The thickness of a film with (110) faces that brings the ionisation energy of BN (zinc blende) to 6.463 eV ± 0.020 eV is sought, using r2SCAN in GPAW. Only the following settings are available for runs: 3.8, 5.1, 6.4 and 7.7 Å.

At 6.4 Å, the result is 6.795 eV.

The result exceeds the target. A second run at 3.8 Å, to find the direction, gives 6.466 eV. This is close enough to 6.463 eV. The search is complete.